**Selecting from films with (110) faces by surface energy**

Exercise: which of 12 films with (110) faces has a surface energy of 0.33 J/m², within 0.07 J/m²? The surface energy is calculated one candidate at a time with PET-MAD-S 1.6 in UPET 0.3.1. Earlier calculations give the following values of mean nearest-neighbour distance for the candidates.

```json
[
  {"candidate": "Ti2SiGe(110)", "crystal structure": "P2/m", "film": "4.5 Å", "mean nearest-neighbour distance (Å)": 2.596},
  {"candidate": "PdPb4(110)", "crystal structure": "Ccce", "film": "5.9 Å", "mean nearest-neighbour distance (Å)": 2.922},
  {"candidate": "BSi2As(110)", "crystal structure": "I-42d", "film": "9.0 Å", "mean nearest-neighbour distance (Å)": 2.048},
  {"candidate": "CaB6(110)", "crystal structure": "Pm-3m", "film": "11.7 Å", "mean nearest-neighbour distance (Å)": 1.842},
  {"candidate": "Cs2InAgF6(110)", "crystal structure": "Fm-3m", "film": "9.6 Å", "mean nearest-neighbour distance (Å)": 2.299},
  {"candidate": "Ac(110)", "crystal structure": "fcc", "film": "5.9 Å", "mean nearest-neighbour distance (Å)": 3.919},
  {"candidate": "Li2CuGe(110)", "crystal structure": "F-43m", "film": "6.4 Å", "mean nearest-neighbour distance (Å)": 2.447},
  {"candidate": "TiO2(110)", "crystal structure": "I4_1/amd", "film": "6.7 Å", "mean nearest-neighbour distance (Å)": 1.844},
  {"candidate": "TiTaSi4(110)", "crystal structure": "C2/m", "film": "3.4 Å", "mean nearest-neighbour distance (Å)": 2.394},
  {"candidate": "Al2Pt(110)", "crystal structure": "antifluorite", "film": "4.2 Å", "mean nearest-neighbour distance (Å)": 2.437},
  {"candidate": "CaSe(110)", "crystal structure": "rock salt", "film": "12.5 Å", "mean nearest-neighbour distance (Å)": 2.889},
  {"candidate": "Al2RhIr(110)", "crystal structure": "P4/mmm", "film": "6.3 Å", "mean nearest-neighbour distance (Å)": 2.552}
]
```

Among films with (110) faces, a larger mean nearest-neighbour distance mostly goes with a lower surface energy, according to earlier results. The search uses this rule.

The first run concerns TiO2(110) and gives 1.54 J/m².

This result is too high. A crystal with a larger mean nearest-neighbour distance is tried next. That is Al2RhIr(110), with a mean nearest-neighbour distance of 2.552 Å. It gives 2.20 J/m².

This departs from the rule of thumb, since the result for Al2RhIr(110) moved away from the target. The mean nearest-neighbour distance is not all that counts. The search continues. The next candidate, PdPb4(110), has a larger mean nearest-neighbour distance of 2.922 Å, chosen because the last result was too high. Its result is 0.31 J/m².

The condition is satisfied, and the search is complete after three runs.